## Finding the strain along [11-20] under uniaxial stress that gives ZrTaTe4 (P-3m1) a target transverse strain

At which strain along [11-20] under uniaxial stress does the transverse strain of ZrTaTe4 (P-3m1) reach 0.19 %, within 0.04 %? We answer this with rev-vdW-DF2 calculations in VASP 6.6.1. Only -1.5, -0.75, +0.75 and +1.5 % can be chosen as settings for a run.

Our first calculation is at +0.75 %. It gives −0.16 %.

The current value is too low, and since a crystal that is stretched in one direction usually shrinks across it, we choose −0.75 % for the next run. It yields 0.19 %.

This is close enough to 0.19 %, so the search is complete after two runs.